Elastic constant C11 among crystals that contain magnesium

We search 13 crystals that contain magnesium for an elastic constant C11 of 390.1 GPa, within 10.0 GPa, calculating one candidate at a time with r2SCAN in the unnamed code. The following table gives each candidate with its formation energy, taken from earlier calculations.

```
candidate          formation energy (eV/atom)
Li2MgBi (P4/mmm)                      −0.3910
MgSnN2 (P3m1)                         −0.3715
MgCd3Se2S2 (P3m1)                     −0.9887
MgHfAl2O6 (R3)                        −3.3217
MgZnCdTe3 (P3m1)                      −0.7115
MgZn2Te3 (P3m1)                       −0.7123
MgO (wurtzite)                        −2.8582
Mg3ZnIn2 (P-62m)                      −0.0406
Mg4HfSiO8 (F-43m)                     −3.1051
MgAlInO4 (R3m)                        −2.6665
MgZnSn2O6 (R3)                        −2.0160
MgSiO3 (R-3)                          −2.9595
MgSn3C4N8 (R-3m)                      −0.0052
```

For crystals that contain magnesium, earlier results indicate that the elastic constant C11 is mostly lower where the formation energy is higher. The choice of candidates follows this. Starting with MgAlInO4, the result is 270.6 GPa. This lies below the target. With its lower formation energy of −3.3217 eV/atom, MgHfAl2O6 is calculated next and gives 392.4 GPa. With a result inside the tolerance, this is the crystal sought, found after two runs.